Finding a crystal with a given band gap among crystals that contain silicon

It was to be found which of 14 crystals that contain silicon reaches a band gap of 5.678 eV, within 0.200 eV. For this, the candidates were calculated one at a time with HSE06@PBE, using GPAW 26.7.0. All structures used here had first been relaxed with PBEsol.

Below, each candidate is given with its mean atomic mass, which was known in advance.

| candidate | mean atomic mass (u) |
|---|---|
| SnSiO4 (Pmmm) | 35 |
| SiGeSn2O8 (Pm) | 39 |
| Si3Ge5Sn2 (C2) | 68 |
| Mg3Si2GeP3N3 (P31m) | 28 |
| Si2GeN4 (P1) | 26 |
| HfSiGe2O8 (Pmmm) | 40 |
| SiGe2SnO8 (C2/m) | 35 |
| SiS2 (P6_222) | 31 |
| MgSiO3 (R-3c) | 20 |
| MgAg2SiTe4 (I-42m) | 97 |
| Si5GeC6 (P31m) | 24 |
| SiO2 (Fddd) | 20 |
| Si5Sn3 (P-4m2) | 62 |
| SiGe4Sn (C2) | 73 |

Earlier results for crystals that contain silicon show that those with a higher mean atomic mass mostly have a smaller band gap, and this was used to guide the choice of candidates.

A value of 0.671 eV was obtained for Si5Sn3, the first candidate. Too low a result was obtained, and the next candidate, MgSiO3, was picked for its lower mean atomic mass of 20 u. Its result is 5.584 eV. With this value the target of 5.678 eV is reached within the tolerance, and this crystal was taken as the answer after two runs.